Calculations with PBE, carried out in GPAW 26.7.0, were used to determine the biaxial strain in the (10-10) plane at which the strain normal to the plane of MgTe (wurtzite) equals 3.0 % within 0.3 %. Calculations are available only at the following settings: -3, -1.5, +1.5 and +3 %.

The run at +1.5 %, the first of the series, gives -1.5 %. As a crystal that is stretched in a plane usually gets thinner across it, and the value obtained so far was too low, the search continued with -1.5 %. The result was 1.5 %. On a straight line through the last two results, the target lies at approximately -3.0 %. At -3 %, the closest available setting, the value is 3.1 %. As the result falls within the tolerance, the search is complete.